We want to find the pressure at which Li8PtO6 (R-3) has a mean nearest-neighbour distance of 1.892 Å, give or take 0.003 Å. To find it, we run PBEsol calculations in SIESTA. The available settings are limited to 0, 2.5, 5 and 10 GPa.

Our first try is at 0 GPa, which gives 1.927 Å.

Our current value is too high, and pressure usually brings the atoms closer together. The search therefore moves to 2.5 GPa, which gives 1.909 Å.

A linear estimate from the last two runs points to about 4.9 GPa. The nearest setting we can use is 5 GPa, and it gives 1.894 Å.

The result falls within the tolerance, so the search is finished after three runs.

The table below lists all the runs described above, in the order in which they were made.

| pressure (GPa) | mean nearest-neighbour distance (Å) |
|---|---|
| 0 | 1.927 |
| 2.5 | 1.909 |
| 5 | 1.894 |